In this example, the question is at which biaxial strain in the (0001) plane the minimum direct gap of Li8HfO6 (R-3) reaches 5.221 eV, within 0.020 eV. To answer it, we run calculations with LDA in FLEUR MaX-R8.1. One detail to keep in mind is that the crystal structures were relaxed with PBEsol before these calculations were made. Before you choose, check which settings are available. The calculations exist only for -1.5, 0, +1.5 and +3 %.

As a first run, we take +1.5 %. This gives 5.466 eV.

This value is above the target, and one point alone does not show the direction to move. A second run at −1.5 % gives 5.677 eV.

This step went in the wrong direction. Turning around, we run at +3 % and get 5.215 eV.

Since this lies within the tolerance, no further runs are needed.